## Matching a required effective hole mass within crystals of space group Pmm2

Among 9 crystals of space group Pmm2, one with an effective hole mass of 0.202 mₑ, within 0.020 mₑ, is sought. Calculations use LDA in the unnamed code, one candidate per run.

Minimum direct gap for each candidate, from earlier calculations:

| candidate | minimum direct gap (eV) |
|---|---|
| SrTiSnPbO6 | 2.827 |
| Ta3SbO10 | 2.136 |
| Cs2CdPbBr6 | 1.800 |
| Cs2MgPbBr6 | 1.995 |
| Zr2SnPbO6 | 1.689 |
| AlGa3SbAs3 | 0.391 |
| AlGa3SbP3 | 0.719 |
| SrTiSeO2 | 1.085 |
| Cs2ZnPbBr6 | 1.901 |

For crystals of space group Pmm2, earlier results show that those with a larger minimum direct gap mostly have a larger effective hole mass. The next candidate is chosen on this basis.

First run: SrTiSnPbO6, giving 0.620 mₑ. The result is above the target, so the next candidate has a smaller minimum direct gap: Ta3SbO10, at 2.136 eV. It gives 1.912 mₑ. The value for Ta3SbO10 is further from the target than before, which the rule of thumb does not predict. Other factors besides the minimum direct gap apply, and the search proceeds. Since the value exceeds the target, AlGa3SbAs3 is chosen next for its smaller minimum direct gap of 0.391 eV. Result: 0.084 mₑ. Joining the last two results by a straight line gives a minimum direct gap of roughly 0.504 eV for the target. The closest candidate left is AlGa3SbP3, with 0.719 eV. It gives 0.200 mₑ. This is the crystal sought, and the search ends.